### Selection of crystals of space group P6_3/mmc with a given band gap

The aim is to find, among 10 crystals of space group P6_3/mmc, one with a band gap of 3.772 eV within 0.100 eV. Candidates are calculated one after the other with MS-PBEl in VASP. Values of the mean nearest-neighbour distance for all candidates were available from earlier calculations and are collected below.

| candidate | mean nearest-neighbour distance (Å) |
|---|---|
| YAuO2 | 2.086 |
| Ti2AlC | 2.308 |
| NbS | 2.403 |
| Ge | 2.466 |
| LiYO2 | 1.907 |
| YCuO2 | 1.947 |
| Ti2GeC | 2.279 |
| TiN | 2.030 |
| YAgO2 | 2.117 |
| CsYO2 | 2.434 |

Among crystals of space group P6_3/mmc, a larger mean nearest-neighbour distance has mostly gone with a smaller band gap in earlier results, and the search uses this as a guide. For the first candidate, CsYO2, the band gap comes out as 1.497 eV. This lies below the target. With its smaller mean nearest-neighbour distance of 2.086 Å, YAuO2 is calculated next and gives 2.801 eV. Below the target, the search moves to a smaller mean nearest-neighbour distance and takes YCuO2 (1.947 Å). This gives 2.812 eV. The value is too low, so we turn to LiYO2, whose mean nearest-neighbour distance is smaller at 1.907 Å. Its result is 3.818 eV. With a result inside the tolerance, this is the crystal sought, found after four runs.